To find where the band gap of HfO2 (I4_1/amd) equals 3.801 eV within 0.010 eV, we vary the thickness of a film with (001) faces and calculate each setting with PBE in VASP. We compute this quantity only at 5.3, 7.9, 10.6 and 13.2 Å.

A first calculation at 7.9 Å gives 3.726 eV.

This lies below the target, and one point cannot show how the value changes, so a second run follows at 5.3 Å. It gives 3.801 eV.

This result lies within the tolerance, and the search ends.